The task is to find, among 11 crystals of four elements, one with a density of states near the Fermi level of 0.913 states/eV per atom (within 0.010 states/eV per atom). Candidates are calculated one by one using rSCAN in Quantum ESPRESSO 7.5. The crystal structures were relaxed beforehand with PBE. The mean atomic mass of every candidate is already known and listed below.

```
candidate,structure,mean atomic mass (u)
FeCoNi2B4,Pm,34.4
Ni2Pt2MoSi4,P3m1,79.5
Hf2CoNi3Si4,C222,70.4
Ti2NbVSi4,Pmmm,44.0
BaCaNb2O6,P4/mmm,45.9
TiNi3Ru3W,Pmm2,88.9
Zr2NbVSi4,Pmmm,54.8
Ni2Pt2RuSi4,P3m1,80.1
CoNi2RuB4,Pm,40.1
TaNb4CN4,P3m1,62.1
FeNiPdPt,Pmmm,104.0
```

For crystals of four elements, the mean atomic mass and the density of states near the Fermi level have mostly risen together in earlier results. So we pick candidates with that in mind.

The first candidate is CoNi2RuB4. Its density of states near the Fermi level comes out at 0.384 states/eV per atom. That is below the target. A crystal with a higher mean atomic mass should help, so TiNi3Ru3W (88.9 u) is next, giving 0.906 states/eV per atom. This crystal meets the target, and we stop.